The question addressed here is what pressure gives ZnAu (CsCl type) a density of 14.12 g/cm³, allowing a deviation of 0.04 g/cm³. It is answered by calculations with PBEsol in the unnamed code. Calculations are available only at -2, -1, 0, 0.3, 1.5, 3, 5, 7.5 and 10 GPa.

A first calculation at 0 GPa gives a value of 14.23 g/cm³. So far the value is too high. It is known that pressure raises the density. The search therefore continues with −2 GPa, and the result is 14.02 g/cm³. Fitting a straight line to the two most recent points suggests about −1.05 GPa. The closest setting that can be used is −1 GPa, where the result is 14.12 g/cm³. The result is within the tolerance, so no further runs are needed. The search required three runs in total.